Using PBE in VASP, we search for the strain along [100] under uniaxial stress at which the band gap of HfSnO4 (Cmmm) equals 1.97 eV to within 0.01 eV. The only settings at which we can run the calculation are 0, +1, +2 and +3 %.

Starting at 0 %, we obtain 2.15 eV. The first run was made at one end of the range of settings, and its value came out too high. Only settings on one side of it are left to try, so we turn next to +2 %, which gives 2.03 eV.

Fitting a straight line to the last two points, we expect the target at about +3.0 %, so the next run is at +3 %, the nearest available setting. It yields 1.97 eV. That falls within the tolerance, so no further runs are needed, and the search is complete after three runs.